**A search over crystals of space group R-3m for a given density**

The task is to pick out, from 11 crystals of space group R-3m, a crystal whose density is 9.968 g/cm³ within 0.200 g/cm³. Each candidate is calculated in turn with PBE, using Quantum ESPRESSO.

Below, each candidate is listed with its mean atomic mass, which was known beforehand.

```json
[
  {"candidate": "BaAu4Sb2", "mean atomic mass (u)": 167},
  {"candidate": "BaSrF4", "mean atomic mass (u)": 50},
  {"candidate": "Fe4Co", "mean atomic mass (u)": 56},
  {"candidate": "ZrHf3Ni7Ge6", "mean atomic mass (u)": 87},
  {"candidate": "YSc", "mean atomic mass (u)": 67},
  {"candidate": "Al2Cu3Ag3", "mean atomic mass (u)": 71},
  {"candidate": "ZnSn3S4", "mean atomic mass (u)": 69},
  {"candidate": "Pb4SeS3", "mean atomic mass (u)": 125},
  {"candidate": "Na2BrCl", "mean atomic mass (u)": 40},
  {"candidate": "Zr4HfC2N3", "mean atomic mass (u)": 61},
  {"candidate": "Mg2Ni3P", "mean atomic mass (u)": 43}
]
```

Earlier results for crystals of space group R-3m show that those with a higher mean atomic mass mostly have a higher density, so I used that to guide the choice.

1. I started with Zr4HfC2N3, which gave 8.134 g/cm³.
2. Too low, so the search moved to a higher mean atomic mass. The next candidate, ZrHf3Ni7Ge6 with 87 u, gave 9.836 g/cm³.

That matches the target of 9.968 g/cm³ within the tolerance, so this is the crystal I was looking for. It took two runs to find it.